The question here is at which strain along [111] under uniaxial stress the volume per atom of AlAs (zinc blende) comes within 0.020 Å³ of 23.141 Å³. I answered it with PBE calculations in Quantum ESPRESSO 7.5. I can only run the calculation at the following settings: -3, -2, -1 and 0 %.

I started at 0 %, which gives 23.563 Å³. The current value is too high. From physics, stretching a crystal usually gives it more volume. The next setting is therefore -2 %, and there the value is 23.283 Å³. Drawing a straight line through the last two points puts the target at about -3.0 %. At -3 %, the closest available setting, the result is 23.146 Å³. That result lies close enough to the target of 23.141 Å³, and the search stops after three runs.